Among 14 crystals of space group Amm2 that contain antimony, the one with a density of states near the Fermi level of 0.41 states/eV per atom is to be found, to within 0.02 states/eV per atom. The candidates are calculated one at a time in VASP with PBE. The table below gives the mean nearest-neighbour distance for each candidate, as obtained in earlier calculations.

| candidate | mean nearest-neighbour distance (Å) |
|---|---|
| Sr2Zr2Sb3Cl3 | 2.845 |
| Au2PbSbP | 2.524 |
| Cu5AgSb2 | 2.615 |
| AlB3SbP3 | 2.084 |
| Al2B2SbN3 | 1.671 |
| Ni5CuSb2 | 2.573 |
| SrZrGaSb | 2.917 |
| Na4Hg2SbAs | 3.051 |
| Ga2In2SbN3 | 2.106 |
| Y2GaSn2Sb | 3.024 |
| Ba2AlSb | 3.235 |
| Li4SiSnSb4 | 2.734 |
| GdScSb4 | 3.131 |
| Ga4Sb3N | 2.337 |

For crystals of space group Amm2 that contain antimony, the mean nearest-neighbour distance and the density of states near the Fermi level have mostly risen together in earlier results: a larger mean nearest-neighbour distance went with a higher density of states near the Fermi level. The next candidate is chosen on this basis.

A value of 0.31 states/eV per atom is obtained for Ga4Sb3N, the first candidate. This result is too low, so a crystal with a larger mean nearest-neighbour distance is chosen next: Ni5CuSb2, whose mean nearest-neighbour distance is 2.573 Å. It gives 0.81 states/eV per atom. The next candidate is chosen with a straight line through the last two results, which meets the target at a mean nearest-neighbour distance of about 2.384 Å. This is closest to Au2PbSbP (2.524 Å), which gives 0.39 states/eV per atom. The crystal that was sought has thus been found.